The task was to determine at which biaxial strain in the (0001) plane GaSe (P6_3/mmc) has a mean nearest-neighbour distance of 2.4247 Å to within 0.0009 Å. I answered it with LDA runs in GPAW. My runs are restricted to a fixed set of settings, namely -1, 0, +1 and +2 %.

The first run, at 0 %, gave 2.4306 Å.

At this point the result is too high. I know that stretching a crystal usually moves its atoms apart, so the next setting to try is -1 %. It gave 2.4251 Å.

The result lies within the tolerance of the target, so no further runs are needed.